**Search among crystals of space group C2/m for a target Debye temperature**

Goal: among 12 crystals of space group C2/m, a crystal with a Debye temperature of 464.6 K (within 20.0 K). Each candidate was run singly with PET-OMat-S in UPET.

Known from previous calculations, the mean nearest-neighbour distance of the candidates was as follows.

```
candidate   mean nearest-neighbour distance (Å)
Al5Fe2Ni3                                 2.458
FeReB8                                    1.799
Ti2SiGe                                   2.620
FeNi2Mo2                                  2.478
Ni2BC                                     1.778
RuOs3P8                                   2.295
Cs3LaLu2S6                                2.928
ScAlSb2O6                                 1.970
Co4Ru                                     2.479
ZrTi2CrC4                                 2.144
Au2As3                                    2.471
Pd3Pt2                                    2.771
```

Among crystals of space group C2/m, a larger mean nearest-neighbour distance had mostly gone with a lower Debye temperature in earlier results. The search was steered by this.

The first crystal calculated was Ti2SiGe, with a result of 386.5 K. Below target, so the search went to Co4Ru, whose mean nearest-neighbour distance of 2.479 Å is smaller. Result: 460.2 K. That matched the target of 464.6 K within the tolerance, and the search among crystals stopped here.